At which pressure does BaO (rock salt) have a minimum direct gap of 4.13 eV, to within 0.01 eV? We address this with PBE0@PBE calculations in GPAW. The atomic positions and cell shapes were taken from a prior r2SCAN relaxation. The set of possible settings was limited to 0, 1, 2 and 4 GPa.

A first calculation at 0 GPa returns 4.30 eV.

Since the first setting lies at one end of the range, a result that is too high leaves only one side open. The search moves to 2 GPa. This run gives 4.22 eV.

The last two runs suggest, on a straight line, a setting of about 4.2 GPa. The closest available choice is 4 GPa, which gives 4.14 eV.

The tolerance is met, and the search stops after three runs.